## Finding the biaxial strain in the (0001) plane that gives In4Sb2AsP (P3m1) a chosen mean nearest-neighbour distance

In this search, the setting that changes is the biaxial strain in the (0001) plane, and the goal is a mean nearest-neighbour distance of 2.6394 Å for In4Sb2AsP (P3m1), within 0.0010 Å. All runs use PBEsol in GPAW. It helps to keep in mind that the calculations cover just -2.25, -1.5, -0.75 and 0 %, and nothing beyond these settings.

Starting at 0 %, the calculation returns 2.6647 Å. With the current result too high, physics offers a clear hint: stretching a crystal usually moves its atoms apart. Following that hint, the search moves to -0.75 %, which gives 2.6570 Å. A linear estimate from the last two runs puts the target near -2.46 %. The nearest setting we can use is -2.25 %, and it yields 2.6399 Å. The value now falls within the accepted range around the target, so the search is complete after three runs.

A summary of all these runs, in the order in which they were made, is given in the table.

| strain (%) | mean nearest-neighbour distance (Å) |
|---|---|
| 0 | 2.6647 |
| -0.75 | 2.6570 |
| -2.25 | 2.6399 |